Using CP2K with PBE+D3, candidates from 12 crystals that contain boron are calculated one by one until the density matches 2.250 g/cm³ within 0.100 g/cm³. The following table gives the mean atomic mass, which is known in advance for all candidates:

```
candidate     structure  mean atomic mass (u)
Ga2BP3             P3m1                  40.5
InBP2               R3m                  46.9
AlB5P6            P-62m                  22.2
In2BAsP2          I-4m2                  62.9
BP          zinc blende                  20.9
In4B4As3P5         Pmm2                  55.1
AlBPN             P-6m2                  20.7
In2B3As5           Imm2                  63.7
Ga2BSbAs2            Cm                  70.3
AlBPN              P3m1                  20.7
LaB12             Fm-3m                  20.7
AlBAs2             P3m1                  46.9
```

In earlier results for crystals that contain boron, crystals with a higher mean atomic mass mostly show a higher density. That is the rule used here to select candidates.

First, In4B4As3P5 is calculated, giving 4.865 g/cm³. Too high. A lower mean atomic mass is needed, so AlBPN (P-6m2) (20.7 u) is next, giving 2.320 g/cm³. That is within the tolerance, so this crystal is the answer, found after two runs.